**Search of single layers that contain selenium for a wanted electron affinity**

Calculations with PBEsol in CP2K were used to find, among 16 single layers that contain selenium, one whose electron affinity is 4.648 eV, within 0.060 eV. One candidate was calculated at a time.

Earlier calculations have already provided the band gap of every candidate. These values are listed here:

```
candidate    band gap (eV)
Mo3Se2S4             1.736
Sb2Se3               0.494
Zr2Hf2Se3S5          0.614
Hf4Se5S3             0.513
BiSbSe3              0.599
CdSe                 0.408
Zr3Se4S2             0.497
PtSnSe4              0.818
GaSe                 2.001
Bi6Te6SeS2           0.875
TaReSe2S2            1.241
ZrSe2                0.293
ZrHfSeS3             0.604
PtSnSeS3             1.041
BiSbTeSe2            0.832
Sn2Se3S              0.656
```

For single layers that contain selenium, a larger band gap has been found in earlier results to go mostly with a smaller electron affinity. The choice was guided by this.

A value of 5.418 eV was obtained for Zr2Hf2Se3S5, the first candidate. To bring the result down, TaReSe2S2 was taken next, as its band gap of 1.241 eV is larger. It gave 4.137 eV. A straight line through the last two results puts the target at a band gap of about 0.991 eV. Of the candidates left, PtSnSeS3 comes nearest (1.041 eV), and it gave 4.673 eV. The tolerance is met, so this is the crystal that was being looked for.